This entry determines, by calculations with GFN1-xTB in tblite, the share of Ag replaced by Hg that brings the lattice parameter a of AgCl (rock salt) to 5.5976 Å within 0.0050 Å. The available runs are limited to the settings 0, 6.25, 12.5 and 25 %.

A first run at 25 % gives 5.6852 Å. At the extreme setting used first, the value was too high. This leaves only the settings on one side to be tried. The run at 6.25 % gives 5.5840 Å. The target falls between the results at 6.25 % and 25 %. The setting 12.5 % lies between them, and there the result is 5.5992 Å. That result lies within the tolerance, and the search is complete. By interpolation between runs, the setting for exactly 5.5976 Å is roughly 11.84 %.